**Band gap of KSn4P3O12 (R3c) as a function of biaxial strain in the (0001) plane**

For KSn4P3O12 (R3c), we searched for the biaxial strain in the (0001) plane at which the band gap equals 3.860 eV to within 0.008 eV, using PBE as implemented in VASP 6.6.1. The setting can take only the values -2.4, -1.2, 0 and +1.2 %, and no other values were available for the calculations.

We started at 0 %, which gives 3.813 eV. The value is below the target. Since one run alone cannot tell us which way to go, we tried -2.4 % next and obtained 3.692 eV. The linear estimate based on the last two runs is about +0.9 %. At +1.2 %, the nearest setting available, the result is 3.857 eV. This value is close enough to the target of 3.860 eV, and no further runs are needed.

To make the procedure easier to follow, the runs described above are listed here in the order they were made.

```
strain (%)  band gap (eV)
0                   3.813
-2.4                3.692
1.2                 3.857
```